For CuPt (R-3m), the question is which biaxial strain in the (0001) plane yields a c-axis product of resistivity and mean free path of 15.39 ×10⁻¹⁶ Ω m² within 0.30 ×10⁻¹⁶ Ω m². Calculations with PBEsol, carried out in the unnamed code, provide the answer. It should be kept in mind that the calculations were restricted to 0, +1, +2 and +3 %.

A first calculation at 0 % gives a value of 14.71 ×10⁻¹⁶ Ω m². With the extreme setting already giving too low a value, the search can only proceed in one direction. The next run therefore uses +2 %, and the value it gives is 17.52 ×10⁻¹⁶ Ω m². Because the target falls between the results at 0 % and +2 %, the next choice is +1 %, lying in between, which returns 15.98 ×10⁻¹⁶ Ω m². The settings 0 % and +1 % are neighbours in the available range, and the target of 15.39 ×10⁻¹⁶ Ω m² lies between their results, yet neither result falls within the tolerance. The closest is +1 %, with 15.98 ×10⁻¹⁶ Ω m². A straight line between the two results would reach the target at about +0.5 %.

All runs mentioned in this section appear in the table below, listed chronologically.

```
strain (%)  c-axis product of resistivity and mean free path (×10⁻¹⁶ Ω m²)
0                                                                    14.71
2                                                                    17.52
1                                                                    15.98
```